## The biaxial strain in the (001) plane at which Si3SnO8 (Pmmm) reaches a desired mean nearest-neighbour distance

At which biaxial strain in the (001) plane does the mean nearest-neighbour distance of Si3SnO8 (Pmmm) reach 1.7932 Å, within 0.0030 Å? Calculations with PBEsol in VASP answer this. We can compute the crystal only at -2, -1, 0, +1 and +2 %.

The search opens at −2 % with a result of 1.7779 Å. The value so far is too low. Since stretching a crystal usually moves its atoms apart, the next run moves to −1 %, which gives 1.7916 Å. The value falls inside the tolerance around the target, which ends the search after two runs.